**The strain along [100] under uniaxial stress at which SiGe2SnO8 (Cmmm) attains a given minimum direct gap**

The strain along [100] under uniaxial stress is sought at which SiGe2SnO8 (Cmmm) has a minimum direct gap of 1.883 eV, within 0.005 eV, using calculations with PBEsol in Quantum ESPRESSO. Calculations are available only at -1.5, -1, -0.5 and 0 %.

The first run, at 0 %, gives 1.792 eV.
The value from the first run, made at an extreme setting, lies below the target. With the search thus confined to one side, −0.5 % follows and gives 1.822 eV.
A straight line through the last two runs reaches the target at about −1.52 %. The nearest available setting, −1.5 %, gives 1.885 eV.
This falls within the tolerance, which concludes the search.